Finding a crystal with a set minimum direct gap among crystals that contain phosphorus

Which of 13 crystals that contain phosphorus has a minimum direct gap of 1.6 eV, within 0.1 eV? The minimum direct gap is calculated with LAK in VASP, one candidate at a time.

Before starting, the mean atomic mass of each crystal is available, as follows.

```
candidate   structure  mean atomic mass (u)
InBSbP           P3m1                 69.59
Ga2In3P5        I-4m2                 63.88
AlBP2          Pmn2_1                 24.93
GaInP2          P-4m2                 61.62
MgGeP2          I-42d                 39.72
InP          wurtzite                 72.90
Al5As2P3        I-4m2                 37.77
In2AsP          P-4m2                 83.88
BaZnPF         P4/nmm                 63.17
AlGa3As2P2       Amm2                 55.99
GaInAsP         P-4m2                 72.61
KMgP           P4/nmm                 31.46
Sr3P2O8          R-3m                 34.83
```

Past results for crystals that contain phosphorus: where the mean atomic mass is higher, the minimum direct gap is mostly smaller. Choosing candidates on that basis. For KMgP, taken first, the calculated minimum direct gap is 2.7 eV. The value is too high, so the next pick has a higher mean atomic mass. MgGeP2, with 39.72 u, gives 2.2 eV. The last two results, joined by a straight line, meet the target at a mean atomic mass of about 49.63 u. Of the remaining crystals, AlGa3As2P2 (55.99 u) is closest. It gives 1.9 eV. From a linear estimate the target should lie at a mean atomic mass of about 72.26 u. The nearest candidate still untried is GaInAsP, at 72.61 u, which gives 1.0 eV. A straight line through the last two results puts the target at a mean atomic mass of about 61.53 u. Nearest of those left is GaInP2, at 61.62 u, and it gives 1.6 eV. This is the crystal sought (target 1.6 eV). Search stopped after five runs.